Which biaxial strain in the (100) plane gives Ba2TaBiO6 (C2/m) a minimum direct gap of 2.367 eV, to within 0.007 eV? This is determined by calculations with PBEsol in ABINIT 10.8.3. No settings other than -1.5, -1, -0.5 and 0 % can be run.

A first calculation at 0 % yields 2.440 eV.

Because the first run sat at the edge of the range and its value was too high, the search can only move in one direction. -1 % is next and yields 2.369 eV.

This matches the target within tolerance. Two runs in total.